The task is to find, among 9 crystals that contain zirconium, a crystal whose volume per atom is 12.227 Å³, within 0.300 Å³. Each candidate is calculated in turn with SevenNet-0 as implemented in SevenNet 0.13.0. As a guide, the known values of the mean atomic mass are listed below for each candidate.

```
candidate	mean atomic mass (u)
Zr2N (rutile)	65.48
ZrHf2CN2 (P-3m1)	81.37
ZrV (CsCl type)	71.08
ZrHfGe2O8 (Pm)	45.25
ZrHfS2O2 (Cmmm)	60.97
CeZr (R-3m)	115.67
ZrTiZn2O6 (R3)	36.58
ZrHf3O8 (I-42m)	62.89
ZrTiO4 (Pmmm)	33.85
```

The choice of the next candidate follows a tendency seen in earlier results for crystals that contain zirconium, where a higher mean atomic mass mostly goes with a larger volume per atom.

A first calculation for ZrV yields 18.307 Å³. The value exceeds the target, so we turn to a lower mean atomic mass and calculate ZrTiO4 (33.85 u), which yields 12.061 Å³. With this result, the crystal sought has been found, after two runs in total.